At what biaxial strain in the (110) plane does the maximum zone-centre phonon frequency without LO shift of Si (diamond) reach 522.8 cm⁻¹, within 1.0 cm⁻¹? Calculations with PBEsol in VASP answer the question. Runs were possible at a fixed set of values, namely -1.6, -0.8, 0, +0.8 and +1.6 %.

At -0.8 %, the first calculation yields 516.3 cm⁻¹. The result lies below the target. A second run, at 0 %, is needed to find the direction. It yields 508.3 cm⁻¹. A linear estimate from the last two runs puts the target near -1.45 %. We run at -1.6 %, the nearest setting. The result is 523.5 cm⁻¹. This result is close enough to the target of 522.8 cm⁻¹. The search is over after three runs.